Finding the share of Sb replaced by As that gives Li3Sb (P6_3/mmc) a chosen lattice parameter a

For Li3Sb (P6_3/mmc), the lattice parameter a depends on the share of Sb replaced by As. We look for the setting that gives 4.5261 Å, within 0.0100 Å, using MACE-MPA-0 in MACE 0.3.16. The available settings are limited to 0, 33.3, 50, 83.3 and 100 %. Other settings cannot be computed.

Our first run is at 0 %. It yields 4.6634 Å. The first setting tried was the outermost one available. The value it produced was too high. Only one direction is left open. The next run uses 33.3 % and returns 4.5742 Å. The last two runs define a straight line. It meets the target at about 51 %, so we take the nearest setting, 50 %. The result is 4.5279 Å. This is within the tolerance of the target, so the search ends after three runs.